Finding the biaxial strain in the (001) plane that gives MgF2 (rutile) the wanted volume per atom

The question is at which biaxial strain in the (001) plane the volume per atom of MgF2 (rutile) reaches 11.141 Å³, within 0.030 Å³. I answered it with PBE calculations in VASP. We can only run at -2, -1, 0, +1 and +2 %, which means the closest match among those is the best we can report.

The first run, at 0 %, gives 11.278 Å³. As the value is too high and stretching a crystal usually gives it more volume, the search shifts to -1 %. That run gave 11.124 Å³. That sits within the tolerance of the target, so no further runs are needed. Total: two runs.